Runs with PBEsol in VASP 6.6.1 determine at which share of V replaced by W the volume per atom of TaVC2 (P-6) comes to 11.4 Å³, within 0.1 Å³. The available settings are limited to 0, 33.3, 66.7 and 100 %.

First run at 33.3 %: 10.8 Å³. The result lies below the target, and a single run gives no direction. The run at 0 % gives 10.5 Å³. A straight line through the last two runs reaches the target at about 100 %. The nearest available setting, 100 %, gives 11.4 Å³. That meets the target: 100 %, with 11.4 Å³.